We sought the biaxial strain in the (0001) plane at which the mean nearest-neighbour distance of Zr2Rh3Mo (R-3m) reached 2.703 Å to within 0.002 Å, using PBE calculations in Quantum ESPRESSO 7.5. Runs were possible only at -3, -1.5, 0, +1.5 and +3 %.

At 0 %, the first result was 2.712 Å. The value was above the target, and the direction was not yet known, so we tried +3 % next. This gave 2.697 Å. A linear estimate from the last two runs put the target near +1.8 %, so we ran at +1.5 %, the closest setting available. It gave 2.704 Å. That result lay close enough to the target of 2.703 Å, so no further runs were made.